The task is to find a crystal with a bulk modulus of 40.3 GPa, within 5.0 GPa. There are 12 crystals that contain iron to choose from. We calculate them one by one with PET-OMat-S in UPET. We already have the volume per atom for all candidates from earlier calculations. They are listed below.

```
candidate             volume per atom (Å³)
CaFeCoSb2 (I-4m2)                     20.3
FeNi3S8 (R-3)                         14.3
Fe3Co2Pt (Cmmm)                       12.4
Fe4C (Pm-3m)                          10.6
NbFeP (half-Heusler)                  14.4
Fe2Te3Se (Pm)                         20.1
Y2MnFePb2 (P-4m2)                     23.6
TaVFe2 (P4/mmm)                       12.9
Ga2FeSe4 (I-42m)                      24.9
Ba2FeTeO6 (Fm-3m)                     14.2
Fe4Ni3Pt (C2/m)                       11.9
MnFeNi3Ir3 (P-4m2)                    12.6
```

Earlier results for crystals that contain iron show a pattern. Those with a larger volume per atom mostly have a lower bulk modulus. We use this to choose the next candidate.

1. We begin with Fe3Co2Pt and obtain 173.4 GPa.
2. The value is above the target. Next comes Y2MnFePb2, whose volume per atom is larger at 23.6 Å³. The result is 64.8 GPa.
3. This is too high. So we pick a crystal with a larger volume per atom: Ga2FeSe4, with 24.9 Å³. It gives 36.8 GPa.

This crystal meets the target of 40.3 GPa. The search ends after three runs.